The biaxial strain in the (0001) plane giving a minimum direct gap of 0.36 eV ± 0.03 eV for Ga3InTeSe3 (P3m1) is sought. Runs are made with PBE+D3(BJ) in GPAW. Calculations can be carried out at -1.5, -0.75, 0, +0.75 and +1.5 % and at no other settings.

Run 1, at +0.75 %: 0.26 eV. The value is below the target. A second run at 0 % is made to find the direction and gives 0.38 eV. The result lies within the tolerance of the target, so the search was ended after two runs.